Using LDA in CP2K, we look for the thickness of a film with (10-10) faces at which the electron affinity of InAs (wurtzite) equals 4.599 eV to within 0.040 eV. We did not relax the structures again, since they had already been relaxed with PBEsol. Keep in mind that calculations are available only at 3.7, 7.4, 11.1 and 14.9 Å, so the answer has to be one of these settings.

At 7.4 Å, the first calculation yields 4.223 eV.

This is too low, and one run does not tell us which way to go. A second run at 14.9 Å gives 4.580 eV. That is close enough to the target of 4.599 eV, and the search ends after two runs.